Goal for TiSe2O6 (P2_1/c): find the biaxial strain in the (001) plane that gives a volume per atom of 14.186 Å³, to within 0.010 Å³. Runs are done in GPAW 26.7.0 at the PBEsol level. We can set up runs at -0.8, 0, +0.8 and +1.6 % and at no other setting.

Run 1, at 0 %, yields 14.070 Å³. Current value too low. As stretching a crystal usually gives it more volume, +1.6 % is the setting to try now. It gives 14.293 Å³.

The last two runs, joined by a straight line, put the target near +0.83 %. Next is +0.8 %, the nearest available, with 14.181 Å³. Close enough to 14.186 Å³. Stopped after three runs.